## W2Sn2Te3S5 (P3m1): setting the strain normal to the plane by biaxial strain in the (0001) plane

The question is which biaxial strain in the (0001) plane brings the strain normal to the plane of W2Sn2Te3S5 (P3m1) to -0.22 %, within 0.05 %. Calculations with r2SCAN+D3(BJ) in VASP 6.6.1 answer it. Runs are possible only at -1, -0.5, +0.5 and +1 %.

The first run, at -1 %, gives 0.50 %. So far the result is too high. Since a crystal that is stretched in a plane usually gets thinner across it, the next setting is -0.5 %. It gave 0.21 %. A straight line through the last two results points to roughly +0.24 %. The next run uses +0.5 %, the nearest setting. It yields -0.21 %. The value falls inside the tolerance. The search took three runs in all.

For reference, each run from the steps above is listed here in sequence.

| strain (%) | normal strain (%) |
|---|---|
| -1 | 0.50 |
| -0.5 | 0.21 |
| 0.5 | -0.21 |